Which biaxial strain in the (001) plane brings the minimum direct gap of Hf2TiSiO8 (Cmm2) to 3.837 eV, within 0.008 eV? HSE06 calculations in VASP are made at several settings to find out. All calculations use crystal structures relaxed previously with PBEsol. The available settings are limited to -3, -2, -1 and 0 %.

Starting at 0 % gives a value of 3.744 eV. The starting setting lay at the limit of the range, and its value was below the target. All remaining candidates lay on one side of it. −1 % was tried next and gave 3.785 eV.

A linear estimate from the last two results puts the target near −2.3 %. The closest setting is −2 %, which gives 3.840 eV. This lies within the tolerance of the target, so the search ends.